Which of the 9 crystals of space group I4/mcm has a maximum zone-centre phonon frequency without LO shift of 1579.02 cm⁻¹, within 9.00 cm⁻¹, is found by calculating candidates in turn with r2SCAN in GPAW 26.7.0. For each candidate, the mean nearest-neighbour distance is already available from previous calculations:

| candidate | mean nearest-neighbour distance (Å) |
|---|---|
| InTlSe2 | 2.83 |
| NaGaSe2 | 2.62 |
| NaGaTe2 | 2.84 |
| NaInTe2 | 3.00 |
| KCuH3 | 1.83 |
| TlSe | 2.89 |
| InTlTe2 | 3.03 |
| LiInTe2 | 2.98 |
| NaGaS2 | 2.50 |

Among crystals of space group I4/mcm, a larger mean nearest-neighbour distance has mostly gone with a lower maximum zone-centre phonon frequency without LO shift in earlier results. The search uses this as a guide.

First candidate: NaGaSe2, with 289.56 cm⁻¹. Too low, so a smaller mean nearest-neighbour distance is chosen: KCuH3, at 1.83 Å. Result: 1584.75 cm⁻¹. The result is within the tolerance, so this is the crystal that was looked for.